This search looks for the biaxial strain in the (0001) plane that brings the mean nearest-neighbour distance of Mg2ZnO3 (P-3m1) to 2.125 Å. A deviation of up to 0.002 Å is accepted. All runs use rigid-ion Morse in LAMMPS. Calculations could be carried out at -2, -1, 0, +1 and +2 % and at no other settings.

A first calculation at +1 % returns 2.114 Å.

The result so far is too low. It is known that stretching a crystal usually moves its atoms apart. The next run therefore uses +2 %. It gives 2.124 Å. This is close enough to the target value of 2.125 Å. The search therefore ends.